Finding the share of Si replaced by Ge that gives SiO2 (Fd-3m) a chosen lattice parameter a

Our goal: tune the share of Si replaced by Ge until the lattice parameter a of SiO2 (Fd-3m) comes to 7.644 Å, to within 0.030 Å. Each run is a PBE calculation done in VASP. Keep in mind that runs are possible only at 0, 25, 50, 75 and 100 %, and at no other setting.

Starting at 50 %, we get 7.724 Å. That is too high, and from one run we can't tell which way to go. So we try 25 % as well, which gives 7.591 Å. The target lies between the results for 25 % and 50 %, which are neighbouring settings, but neither result is within the tolerance. The closest is 25 %, with 7.591 Å. A straight line between the two results reaches 7.644 Å at about 35 %.